Finding the biaxial strain in the (010) plane that gives HfSi2GeO8 (Pm) the volume per atom we want

You wanted to know at which biaxial strain in the (010) plane HfSi2GeO8 (Pm) has a volume per atom of 9.745 Å³, to within 0.030 Å³. I ran PET-OMAD-S in UPET at several settings to find out. The setup allows runs at -1.5, 0, +1.5 and +3 %, but not at any other setting.

At 0 %, the first result was 9.335 Å³. With the current value too low, and given that stretching a crystal usually gives it more volume, the sensible next step was +1.5 %. It produced 9.532 Å³. The last two runs, joined by a straight line, point to roughly +3.1 %. I used +3 %, the closest available, and it gave 9.738 Å³. That was close enough, so the search ended after three runs.